Searching among crystals that contain indium for a chosen band gap

Which of 10 crystals that contain indium has a band gap of 2.962 eV, within 0.070 eV? We answer this by calculating candidates one by one with PBE in Quantum ESPRESSO. Before these calculations, all structures were relaxed with PBEsol.

We already know the mean atomic mass of every candidate, as the table below shows.

```
candidate              mean atomic mass (u)
GaInAs2 (R3m)                            84
YSc3Ga3In2Sb9 (P31m)                     98
In2O3 (P-3m1)                            56
InB2SbN2 (Cm)                            48
YSc2In3N6 (C2)                           51
AlIn6As2P5 (R3m)                         73
ScInO3 (R3c)                             42
In2Co3Cu3Ag3Pd (P3m1)                    86
Ti12GaIn2Sn (P-6m2)                      62
In2PN (Cm)                               69
```

The choice is guided by a trend seen in earlier results for crystals that contain indium: a higher mean atomic mass mostly comes with a smaller band gap.

We begin with Ti12GaIn2Sn, which gives 0.000 eV. The result is too low. Following the rule of thumb, we pick ScInO3, which has a lower mean atomic mass of 42 u, and obtain 2.962 eV. This is the crystal we wanted, and the search ended after two runs.